In this section I look for the biaxial strain in the (001) plane that brings the density of CaS (rock salt) to 2.554 g/cm³, within 0.006 g/cm³, with calculations done in CP2K 2026.2 at the PBE level. Only the settings -1.5, -0.75, 0, +0.75 and +1.5 % were available for the runs.

At +1.5 %, the first calculation gives 2.492 g/cm³. Physics gives a clear hint here: stretching a crystal usually lowers its density. With the value too low, the next setting to try was +0.75 %, and it produced 2.523 g/cm³. A straight line through the last two runs reaches the target at about 0.00 %, so the next run was made at the nearest available setting, 0 %, which gives 2.554 g/cm³. This value is sufficiently close to the target, and so no further runs were needed.